### Determination of the strain along [010] under uniaxial stress at which Ga4Sb3As (Amm2) attains a target uniaxial stress

It was to be determined at which strain along [010] under uniaxial stress the uniaxial stress of Ga4Sb3As (Amm2) comes to -0.786 GPa within 0.080 GPa. Calculations were performed with the unnamed plane-wave code at the PBE level. No runs can be carried out except at -1, -0.5, +0.5 and +1 %.

The starting point was +1 %, for which 0.786 GPa was found. So far the result is too high. It is known that more stretching needs more tensile stress. Accordingly, -0.5 % is chosen as the next setting, and -0.403 GPa is obtained. A linear estimate from the two most recent runs gives about -0.98 %. Since -1 % is the nearest available setting, it was used. The result was -0.768 GPa. The target of -0.786 GPa is thus met within the tolerance, and the search is ended after three runs.